# Finding the biaxial strain in the (11-20) plane that gives GaAlP2 (P3m1) a target in-plane stress

At which biaxial strain in the (11-20) plane does the in-plane stress of GaAlP2 (P3m1) come to 3.1 GPa, within 0.3 GPa? This was determined from GFN1-xTB calculations in tblite. It should be kept in mind that calculations are possible at -2.4, -1.2, +1.2 and +2.4 % and at no other settings.

The first run, at +1.2 %, gives 1.7 GPa.

The value so far is too low. Since more stretching needs more tensile stress, the next run uses +2.4 %, which gives 3.2 GPa.

The target of 3.1 GPa is thus met within tolerance, and the search stops here.